This page records a search among 11 point defects in crystals that contain antimony for a maximum gap near the Fermi level of 0.299 eV, with a tolerance of 0.020 eV. Each candidate is calculated in turn with PBE+D3(BJ) in the unnamed plane-wave code. We already have the changes in volume per atom of all the candidates from earlier work:

```
candidate   crystal structure                                                                defect  change in volume (%)
BiSb3Te5Se                R3m                                             N-doped, cell of 40 atoms                -1.943
BiSbTe2Se                  Cm                                            Mg-doped, cell of 30 atoms                -2.154
Sb2TeSeS                 P2/m                                            Ge-doped, cell of 40 atoms                -1.605
SnSbPS6                    R3                                            In-doped, cell of 36 atoms                -0.929
SbI3                      R-3  Pb-doped, −0.5% biaxial strain in the (0001) plane, cell of 32 atoms                -0.102
BiSbSe3                   R3m                      25% Cd, −0.5% biaxial strain in the (0001) plane                -1.716
BiSbTeSe2                 R3m                                             I-doped, cell of 35 atoms                 1.424
BiSb3Te3S3                R3m                                            Sn-doped, cell of 30 atoms                -0.523
Sb2S3                    R-3m                    7.14% Pb, −0.5% biaxial strain in the (0001) plane                 0.098
Sb2Se3                   Pnma                                             I-doped, cell of 40 atoms                 1.815
Sb4Te3Se3                  Pm                                            Ge-doped, cell of 40 atoms                -1.032
```

Earlier results for point defects in crystals that contain antimony show that those with a larger change in volume per atom mostly have a larger maximum gap near the Fermi level, which guides the choice.

The search begins with Pb-doped SbI3, giving 2.072 eV. The result is too high. Choosing a smaller change in volume per atom, we take Mg-doped BiSbTe2Se, whose change in volume per atom is -2.154 %, and get 0.249 eV. From a straight line through the last two results, the change in volume per atom we want is about -2.098 %. The nearest remaining candidate is N-doped BiSb3Te5Se (-1.943 %), giving 0.292 eV. That makes this the crystal we were after, and the search is complete.